Using VASP with PBEsol, we search for the pressure at which InSbSe3 (R3m) has a volume per atom of 23.560 Å³, to within 0.100 Å³. Runs can be done at 0, 2, 4 and 8 GPa, but not at any setting in between or beyond.

The search begins at 4 GPa, with a result of 22.881 Å³. The value we have is too low, and we know that pressure lowers the volume per atom. That points us to 0 GPa. This run gives 24.259 Å³.

Drawing a straight line through the last two points puts the target near 2.0 GPa, so we run at 2 GPa, the closest setting available, and get 23.505 Å³. That meets the target of 23.560 Å³. The search is complete after three runs.